Selecting among films with (11-20) faces by electron affinity

The goal is an electron affinity of 1.488 eV, within 0.100 eV, and the candidates are 9 films with (11-20) faces. Calculations with MS2 in GPAW are done for one candidate at a time. The crystal structures had been relaxed with PBEsol before these calculations were run. The table below lists the band gap of every candidate, taken from earlier calculations.

```
candidate	crystal structure	film	band gap (eV)
Li2BrF(11-20)	–	8 Å, F at the surface	5.46
Ga2PN(11-20)	R3m	7.0 Å	1.28
Li2BrCl(11-20)	–	8 Å, Cl at the surface	6.07
LiBr(11-20)	–	8 Å, Br at the surface	5.82
Al2GaP3(11-20)	P3m1	3.9 Å	2.47
SiGe3(11-20)	P3m1	5.9 Å, H-capped	2.36
Si3Ge(11-20)	R3m	3.9 Å, H-capped	2.63
InCuSeS(11-20)	P3m1	8.0 Å	0.73
TlBiTe2(11-20)	R-3m	9.0 Å	0.63
```

The selection is guided by a trend seen in earlier results for films with (11-20) faces: a larger band gap mostly comes with a smaller electron affinity.

First, InCuSeS(11-20) is calculated, giving 4.411 eV. The result is above the target. We therefore move to a crystal with a larger band gap, namely LiBr(11-20) (5.82 eV), which gives 1.667 eV. That is too high. A candidate with a larger band gap is needed, so Li2BrCl(11-20) (6.07 eV) comes next and gives 1.451 eV. This is the crystal the search was looking for.